Finding the biaxial strain in the (10-10) plane that gives GaSb (wurtzite) a wanted mean nearest-neighbour distance

At which biaxial strain in the (10-10) plane does the mean nearest-neighbour distance of GaSb (wurtzite) reach 2.631 Å, within 0.002 Å? To answer this, calculations with PBEsol in VASP 6.6.1 are run at several settings. The settings available for the runs are limited to -3, -2, -1 and 0 %.

The first run, at 0 %, gives 2.643 Å.

The result up to this point is too high. It is known that stretching a crystal usually moves its atoms apart, so the setting has to be shifted accordingly, and with -2 % the calculation gives 2.618 Å.

A straight line through the last two runs reaches the target at about -1.0 %. The nearest available setting is -1 %, and there the result is 2.630 Å.

The result is close enough to the target value of 2.631 Å to fall within the tolerance, and the search is complete after three runs.